From 14 crystals that contain sodium, find one with a formation energy of -1.95 eV/atom, to within 0.10 eV/atom. Candidates are calculated singly with LDA in Quantum ESPRESSO.

The mean nearest-neighbour distance of each candidate is known from earlier calculations:

```
candidate                  mean nearest-neighbour distance (Å)
NaGaSi (P4/nmm)                                         2.7110
Na2Hg2CS (P-6m2)                                        2.5742
Na2MoO4 (spinel)                                        1.9282
NaICl2 (R-3m)                                           2.6789
NaBr2F (P4/mmm)                                         2.3912
NaYF4 (R-3m)                                            2.2177
Na2Hg2SeC (P-6m2)                                       2.6376
NaLi2As (Heusler)                                       2.7151
Na2CdSe2O6 (R-3m)                                       1.8737
NaBrF (I4/mmm)                                          2.2574
NaNbO3 (R3c)                                            1.9849
Na2SO4 (Fddd)                                           1.7112
NaTaO3 (cubic perovskite)                               2.1114
NaZrNbPbO6 (F-43m)                                      2.1492
```

To choose the next candidate, use the trend seen earlier for crystals that contain sodium: those with a larger mean nearest-neighbour distance mostly have a higher formation energy.

Candidate one, Na2MoO4, has a formation energy of -2.31 eV/atom. Since the value is too low, the search moves to a larger mean nearest-neighbour distance. The choice is NaTaO3 (2.1114 Å), which gives -2.94 eV/atom. The result for NaTaO3 moved away from the target, against the rule of thumb, so mean nearest-neighbour distance is not all that counts. The search continues. To bring the value up, NaBr2F is taken next, since its mean nearest-neighbour distance is larger (2.3912 Å). The result is -1.46 eV/atom. The straight line through the last two points meets the target at a mean nearest-neighbour distance near 2.2986 Å. The candidate closest to this is NaBrF (2.2574 Å): -1.93 eV/atom. This is the crystal that was looked for, so the search ends here.